Task: find the biaxial strain in the (10-10) plane at which the strain normal to the plane of YB2 (P6/mmm) reaches 0.5 %, within 0.1 %. Calculations with PET-MAD-S 1.6 in UPET. Runs are available only at -1.5, -0.75, +0.75 and +1.5 %.

Initial setting +0.75 %, result -0.2 %.
Because a crystal that is stretched in a plane usually gets thinner across it, a value that is too low calls for a step toward -0.75 %. Run at -0.75 %: 0.2 %.
A line through the last two results gives about -1.87 %. Nearest setting is -1.5 %, result 0.5 %.
That meets the tolerance. No further runs needed.